## Tuning the lattice parameter a of LiH (rock salt) by share of Li replaced by Na

The target is a lattice parameter a of 4.58 Å for LiH (rock salt), with a tolerance of 0.03 Å. The setting varied is share of Li replaced by Na, and each point is calculated with PBEsol in SIESTA. No settings other than 0, 25, 50, 75 and 100 % can be run.

At 100 %, the first calculation yields 4.80 Å. Too high a value from the first run, made at the outermost setting, leaves one side to search. Running 75 % next yields 4.64 Å. The change was in the right direction but too small, so the next run is at 50 %. It gives 4.47 Å. Neither 50 % nor 75 % gives a result within the tolerance, although the target of 4.58 Å lies between them and no setting exists in between. The best is 75 %, with 4.64 Å. A straight line through both results meets the target at roughly 66 %.